We seek the biaxial strain in the (001) plane for which the calculated in-plane stress of MgV3Cu3Pd (P4mm) equals -1.9 GPa within 0.3 GPa. All runs use PBEsol in VASP. Runs can be carried out at -2.4, -1.2, +1.2 and +2.4 %, and at no other setting.

A first calculation at -2.4 % gives -4.2 GPa.

The current value is too low, and more stretching needs more tensile stress. Accordingly, +1.2 % is chosen next. It gives 1.4 GPa.

A straight line through the last two runs reaches the target at about -0.9 %. The nearest available setting is -1.2 %, which gives -1.9 GPa.

The target is reached within the tolerance after three runs, and the search ends here.